The aim is to determine the pressure at which the shear modulus of ScN (rock salt) reaches 178.5 GPa to within 0.7 GPa. The question is addressed through calculations with PET-OMAD-S in UPET. Runs were possible at 0, 1.5, 3 and 6 GPa only, and the discussion below is confined to these settings.

The first calculation, at 0 GPa, gives 164.0 GPa. An extreme setting was chosen for the first run, and the result falls short of the target. Consequently the search is confined to one side of the range. The next run, at 3 GPa, returns 170.6 GPa. Drawing a straight line through the two most recent results, the target would be met at approximately 6.6 GPa. The calculation is therefore made at 6 GPa, the nearest available setting, and gives 178.2 GPa. This is sufficiently close to the target value of 178.5 GPa, and the search ends here.